The target is a minimum direct gap of 0.505 eV, with a tolerance of 0.070 eV. We compute candidates from 15 crystals that contain cadmium one after the other, using PBEsol in VASP.

Each candidate comes with a known mean atomic mass, as listed here:

| candidate | mean atomic mass (u) |
|---|---|
| CdS (zinc blende) | 72 |
| Zn6Cd2SeS7 (Cm) | 58 |
| Mg2ZnCdS4 (C2/m) | 44 |
| MgZn2CdSe4 (Amm2) | 73 |
| MgCdPb2O4 (P4mm) | 77 |
| Zn3CdF8 (C2/m) | 38 |
| Zr2CdHgS6 (R32) | 69 |
| CsCdCl3 (cubic perovskite) | 70 |
| ZnCd2HgS4 (P3m1) | 77 |
| CdSe (wurtzite) | 96 |
| ZnCd2Te3 (Cmc2_1) | 112 |
| Cd3SeS2 (R3) | 80 |
| Zn2Cd3Te5 (R3m) | 111 |
| Cd2Pb3SeS4 (R3m) | 105 |
| Ca3CdO4 (P4/mmm) | 37 |

Among crystals that contain cadmium, a higher mean atomic mass has mostly gone together with a smaller minimum direct gap in earlier results, and the search makes use of this.

The search opens with Mg2ZnCdS4. Its minimum direct gap is 1.234 eV. The result lies above the target. We move to a higher mean atomic mass and choose Zr2CdHgS6 (69 u), which yields 1.165 eV. This is too high, so we take a crystal with a higher mean atomic mass next: CdSe, whose mean atomic mass is 96 u. It gives 0.531 eV. The value meets the target of 0.505 eV within the tolerance, so this crystal is the one we want.